The strain along [001] under uniaxial stress at which SrS (rock salt) attains a uniaxial stress of -1.32 GPa, within 0.10 GPa, is sought through calculations with optB86b-vdW in VASP 6.6.1. The computed data cover only the settings -1, -0.5, +0.5 and +1 %.

The first run, at -0.5 %, gives -0.62 GPa.

With the current value too high, the search moves to -1 %, because more stretching needs more tensile stress. This setting gives -1.28 GPa. This meets the target of -1.32 GPa: at -1 % the value is -1.28 GPa, after two runs.